### Finding the right ionisation energy among films with (11-20) faces that contain tellurium

We want a crystal with an ionisation energy of 4.73 eV, within 0.03 eV, from a list of 9 films with (11-20) faces that contain tellurium. Method: PBEsol, program: Quantum ESPRESSO 7.5, one candidate per run. The structures used here were relaxed with PBE first. For a start, here is the band gap of each candidate from earlier calculations.

```
candidate	crystal structure	film	band gap (eV)
BeTe(11-20)	wurtzite	12.0 Å	2.197
CdHgTeSe(11-20)	R3m	9.1 Å	0.909
In2TeC(11-20)	R3m	8.0 Å	0.623
Cd5Te4Se(11-20)	R3m	9.2 Å	1.271
SnPbTeSe(11-20)	R3m	6.7 Å	0.468
MgHgTeSe(11-20)	R3m	13.5 Å	0.945
GeTe(11-20)	R3m	8.5 Å	0.592
ZnCdTe2(11-20)	P3m1	9.0 Å	1.668
SrCaTeS(11-20)	R3m	11.0 Å	1.587
```

Among films with (11-20) faces that contain tellurium, a larger band gap mostly goes with a higher ionisation energy in earlier results. We use that to guide the choice. Starting with In2TeC(11-20): 4.92 eV. The last result is above the target, so the search moves to a smaller band gap. SnPbTeSe(11-20), with 0.468 eV, gives 4.55 eV. The linear estimate points to a band gap of about 0.543 eV. Closest among the rest is GeTe(11-20), with 0.592 eV. Result: 4.75 eV. GeTe(11-20) meets the target with 4.75 eV, after three runs.